**Distance to the site's neighbours of Ga2HgSe4 (I-4) as a function of share of Se replaced by Bi**

The aim is to find the share of Se replaced by Bi at which Ga2HgSe4 (I-4) has a distance to the site's neighbours of 2.758 Å, within 0.008 Å. Method: r2SCAN in the unnamed plane-wave code. Runs are possible only at the following settings: 0, 5, 12.5 and 25 %.

At 5 % the result is 2.739 Å. That is too low, and one run does not show which way to go. A second run at 25 % gives 2.781 Å.

By a straight line through the last two points, the target lies at about 14.0 %. 12.5 % is the nearest setting and gives 2.762 Å. That result is close enough to 2.758 Å. The search stops after three runs.